A crystal with the wanted defect formation energy among point defects in crystals that contain thallium

Among 14 point defects in crystals that contain thallium, I'm looking for one whose defect formation energy comes to 0.7 eV, within 0.1 eV. Method: r2SCAN in the unnamed code, one candidate per run.

From earlier calculations, the outward shift of the neighbours of each candidate is already known:

```
candidate	crystal structure	defect	mean outward shift of neighbours (Å)
TlPd3	I4/mmm	Pd vacancy (site 1 of 3), cell of 31 atoms	-0.03
Tl3AsSe3	R3m	Se-on-As antisite, cell of 28 atoms	0.14
Tl2Pt	I4/mcm	Tl-on-Pt antisite, cell of 24 atoms	0.11
Y2InTl5	I4/mmm	In vacancy, cell of 31 atoms	-0.05
TlCl	rock salt	Cl vacancy, cell of 31 atoms	-0.12
CsKTl2O2	P-1	K vacancy, cell of 35 atoms	0.25
Tl3SbS3	R3m	Sb vacancy, cell of 27 atoms	1.08
TlCu2Te2	I4/mmm	Tl-on-Cu antisite, cell of 25 atoms	0.20
RbTlTe	Pnma	Tl-on-Rb antisite, cell of 24 atoms	-0.05
Cr2Tl	I4/mmm	Tl vacancy, cell of 26 atoms	-0.04
LuTlSe2	R-3m	Se vacancy, cell of 27 atoms	0.16
Tl2Au	I4/mcm	Au vacancy, cell of 23 atoms	-0.09
Tl2O	–	O vacancy, sheet, cell of 35 atoms	-0.01
Tl2HgSiTe4	I-42m	Si vacancy, cell of 31 atoms	0.59
```

Earlier results for point defects in crystals that contain thallium show that those with a larger outward shift of the neighbours mostly have a higher defect formation energy as well. That guides which candidate to try.

The Au vacancy in Tl2Au goes first and comes out at 0.2 eV. That's too low, so next is a crystal with a larger outward shift of the neighbours: the Tl-on-Pt antisite in Tl2Pt, at 0.11 Å. It gives 1.1 eV. The last two results, joined by a straight line, point to an outward shift of the neighbours of about 0.02 Å. Among the candidates left, the O vacancy in Tl2O is nearest, with −0.01 Å, and gives 2.6 eV. Against the rule of thumb, the O vacancy in Tl2O moved away from the target. Outward shift of the neighbours is a guide, not the whole story. Since the result is too high, the next candidate has a smaller outward shift of the neighbours. This is the In vacancy in Y2InTl5, at −0.05 Å, and it gives 0.7 eV. That is the one. Finished after four runs.